Here I try to find, out of 11 crystals of space group I-4m2, one whose mean nearest-neighbour distance is 2.030 Å within 0.030 Å. Each candidate is calculated separately with PBEsol in the unnamed code.

The table gives the known mean atomic mass of each candidate.

```
candidate	mean atomic mass (u)
AlGa2In2Sb5	100
TaWO4	71
CsKOs4O12	62
Zn3Hg2SeS4	80
Cu2AgRu	84
GeBiSbTe4	131
NbVO4	35
TiWO4	49
TiTa2NbN4	70
AlGa2N3	35
Zr2SiGeO8	34
```

I chose candidates with this in mind: among crystals of space group I-4m2, earlier results show that the mean nearest-neighbour distance is mostly larger where the mean atomic mass is higher.

1. The first candidate is TiWO4, with a mean nearest-neighbour distance of 1.950 Å.
2. To bring the value up, I pick CsKOs4O12, with a higher mean atomic mass (62 u), and get 2.024 Å.

It matches the target of 2.030 Å, so the search ends with this crystal.